It was to be found at which biaxial strain in the (110) plane the density of Si3Ge (P-4m2) comes to 3.10 g/cm³, within 0.01 g/cm³. For this, calculations were run with r2SCAN in VASP. The settings at which runs are possible are limited to 0, +1.2, +2.4 and +3.6 %.

The first run, at 0 %, gave 3.15 g/cm³. So far the value is too high. The next setting, +2.4 %, was picked on the side indicated by the fact that stretching a crystal usually lowers its density, and it gave 3.06 g/cm³. A straight line through the last two runs reaches the target at about +1.3 %. The nearest available setting, +1.2 %, was run next and gave 3.10 g/cm³. The tolerance is met by this value, so the search was concluded.